We search 14 crystals that contain aluminium for one with an elastic constant C11 of 189 GPa, within 10 GPa, computing candidates one by one with r2SCAN in the unnamed code. The table below lists the formation energy for each candidate, as known from earlier calculations.

| candidate | structure | formation energy (eV/atom) |
|---|---|---|
| Al2CuPt | P3m1 | -0.2879 |
| Al6CuW | P4/mmm | -0.0048 |
| AlCuIr | P3m1 | -0.2418 |
| AlGaAg2S4 | I-4 | -0.7929 |
| AlBO3 | R-3c | -2.9577 |
| TiAl2Ag | I-4m2 | -0.1562 |
| AlGaO3 | R3c | -2.6849 |
| Ti3AlC | Pm-3m | -0.6987 |
| MgHfAl2O6 | R3 | -3.3217 |
| Li2TiAl | Heusler | 0.0857 |
| TaAl2Rh | P4/mmm | -0.5132 |
| Al2CoAu | Heusler | -0.2594 |
| Al2CoCu | Heusler | -0.3332 |
| Al5GaAs6 | P31m | -0.5958 |

Guiding the search is a trend seen earlier in crystals that contain aluminium, whose members with a higher formation energy mostly show a lower elastic constant C11. The first candidate is Al6CuW, with an elastic constant C11 of 172 GPa. Below target, so we choose a lower formation energy. TiAl2Ag (-0.1562 eV/atom) gives 171 GPa. This run on TiAl2Ag went the wrong way, showing that formation energy is not the only factor. We continue the search. With the result too low, we turn to Al2CuPt, which has a lower formation energy (-0.2879 eV/atom). Result: 189 GPa. This crystal is the one sought, so the search ends after three runs.